### Crystals that contain mercury: screening for a target effective electron mass

Of 16 crystals that contain mercury, the one whose effective electron mass equals 0.15 mₑ to within 0.01 mₑ is to be identified. Calculations are done singly, with GLLB-SC using GPAW 26.7.0. All calculations start from geometries relaxed with r2SCAN.

From previous calculations, the following values of the minimum direct gap are known for the candidates.

```
candidate       structure  minimum direct gap (eV)
HgPbSe2              P3m1                    1.184
Zn2CdHg3Se3S3        P31m                    0.811
ZnHgS2             P6_3mc                    1.237
Cd5HgSeS5              Cm                    1.653
HgTe               P3_121                    1.331
ZnBe5Cd3Hg3S12       P31m                    1.849
Mg2Cd3Hg3Se8         P222                    1.244
CaZnHgS3             P3m1                    1.827
MgCdHgSe3            P3m1                    1.001
Cd5HgS6              P3m1                    1.650
ZnHgS2                 Cm                    1.351
Zn2CdHgTe4             Cm                    0.832
MgCdHgTe3            P3m1                    0.840
Zn3HgSeS3            P3m1                    1.806
Zn3HgSe4             P3m1                    0.851
MgCdHgS3             P3m1                    1.819
```

Among crystals that contain mercury, a larger minimum direct gap has in earlier results mostly gone with a larger effective electron mass, and the selection is made accordingly. For Cd5HgSeS5, the first candidate, the calculation gave 0.13 mₑ. Too low. Following the rule of thumb, Zn3HgSeS3 was chosen next for its larger minimum direct gap of 1.806 eV, and it gave 0.15 mₑ. This identifies the crystal in question, and no further candidates were examined.